Screening films that contain bromine for a target electron affinity

Among 9 films that contain bromine, I looked for one with an electron affinity of 3.512 eV within 0.100 eV, calculating the electron affinity with PBEsol in Quantum ESPRESSO for one candidate at a time.

The mean nearest-neighbour distance of every candidate is known from earlier calculations and is given in the following table.

```
candidate        crystal structure                     film  mean nearest-neighbour distance (Å)
NaBr(110)                rock salt                    8.4 Å                                 2.86
Na5BrCl4(11-20)               R-3m                    6.0 Å                                 2.77
Mg3Br4F2(100)               I4/mmm                    7.7 Å                                 2.26
RbAg2Br3(001)                    –  10 Å, Ag at the surface                                 2.92
CsBr(110)                CsCl type                   12.0 Å                                 3.63
CsBrF6(11-20)                  R-3                    4.0 Å                                 2.03
RbK2Br3(001)                     –   10 Å, K at the surface                                 3.31
Na5Br2Cl3(100)                C2/m                    9.1 Å                                 2.76
Cd2AsBr(11-20)                P3m1                    6.2 Å                                 2.67
```

The choice of candidates was guided by earlier results for films that contain bromine, in which a larger mean nearest-neighbour distance was mostly accompanied by a smaller electron affinity.

The first candidate was RbK2Br3(001), for which I obtained an electron affinity of 1.820 eV. That is too low. Moving to a smaller mean nearest-neighbour distance, I calculated Na5BrCl4(11-20), whose mean nearest-neighbour distance is 2.77 Å, and found 2.054 eV. The result lies below the target, which calls for a smaller mean nearest-neighbour distance. I took Mg3Br4F2(100), at 2.26 Å, and its calculation gave 3.453 eV. This agrees with 3.512 eV within the tolerance, so no further candidates needed to be examined.